### Screening of crystals that contain gold for a target maximum zone-centre phonon frequency without LO shift

The task is to find which of 11 crystals that contain gold has a maximum zone-centre phonon frequency without LO shift of 222.42 cm⁻¹, within 3.00 cm⁻¹. The maximum zone-centre phonon frequency without LO shift is calculated for one candidate at a time with PBEsol in GPAW. Values of mean nearest-neighbour distance for each candidate, from earlier calculations, are listed below.

```
candidate	structure	mean nearest-neighbour distance (Å)
SrAuGe3	I4mm	2.7285
AlGaAu	half-Heusler	2.6118
CoCuAuSn	P3m1	2.4970
CuAuSnBi	P3m1	2.6932
LiAuCl2	P4/mmm	2.8099
Au2GeSe3	Cm	2.4774
MnAlAu2	Heusler	2.7340
ZnAu	NiAs type	2.6447
ZnAuAs	half-Heusler	2.6498
InAu4Bi	R3	2.8633
Li2AuP	P6_3/mmc	2.5142
```

Earlier results show that maximum zone-centre phonon frequencies without LO shift of crystals that contain gold mostly fall as their mean nearest-neighbour distances rise. The choice of candidates follows this. For Li2AuP, the first candidate, the calculated maximum zone-centre phonon frequency without LO shift is 439.49 cm⁻¹. Above target. Next is InAu4Bi, with a larger mean nearest-neighbour distance (2.8633 Å). Result: 187.45 cm⁻¹. Fitting a straight line to the last two points, the target corresponds to a mean nearest-neighbour distance near 2.8149 Å. LiAuCl2, at 2.8099 Å, is the nearest candidate left and yields 222.21 cm⁻¹. This is the required crystal. The search is complete after three runs.